Which of 12 crystals of space group Cm has a formation energy of −1.3632 eV/atom, within 0.0500 eV/atom? The formation energy is calculated with WC in SIESTA 5.4.2, one candidate at a time.

The mean nearest-neighbour distance of each candidate is known from earlier calculations and is listed below.

```
candidate      mean nearest-neighbour distance (Å)
Sc2AlGaO6                                   1.9052
Ga4N3F3                                     1.9554
GaAlAs2                                     2.4665
Al2Ga3InAs4N2                               2.1588
AlGa3Bi3P                                   2.5693
Cd2SeS                                      2.5665
Al6SbAs4P                                   2.4543
AlGa3Sb3P                                   2.5226
TaNbP2                                      2.5205
Ge2Sb2Te5                                   2.8763
GaInSbP                                     2.5049
AlGa3As3P                                   2.4251
```

The choice is guided by a trend seen in earlier results for crystals of space group Cm: where the mean nearest-neighbour distance is larger, the formation energy is mostly higher.

1. The calculation for AlGa3As3P, the first candidate, gives a formation energy of −0.3815 eV/atom.
2. The result is above the target. The next candidate should have a smaller mean nearest-neighbour distance, and Al2Ga3InAs4N2 (mean nearest-neighbour distance 2.1588 Å) gives −0.3679 eV/atom.
3. The result for Al2Ga3InAs4N2 moved away from the target, contrary to the rule of thumb. The mean nearest-neighbour distance is therefore not all that determines the result. The search continues. A candidate with a smaller mean nearest-neighbour distance should bring the value down. The next one is Sc2AlGaO6, whose mean nearest-neighbour distance is 1.9052 Å, and it gives −3.0867 eV/atom.
4. The last two points, taken on a straight line, give about 2.0660 Å as the mean nearest-neighbour distance for the target. The nearest remaining crystal is Ga4N3F3, at 1.9554 Å, and it yields −1.3299 eV/atom.

With a result this close to −1.3632 eV/atom, this crystal is the one looked for, and the search is complete.